For Mg2SeS (I-42d), the share of Mg replaced by Zn is sought at which the density equals 2.78 g/cm³ to within 0.10 g/cm³. The density is calculated with PBEsol using the unnamed plane-wave code. Calculations could be carried out only at the following settings: 0, 25, 50, 75 and 100 %.

Starting at 25 %, the calculation yielded 3.20 g/cm³. As the value is too high and the direction is not yet known, a second point was calculated at 0 %. The result was 2.73 g/cm³. The result agrees with the target of 2.78 g/cm³ within the tolerance, so no further runs are needed. The search took two runs.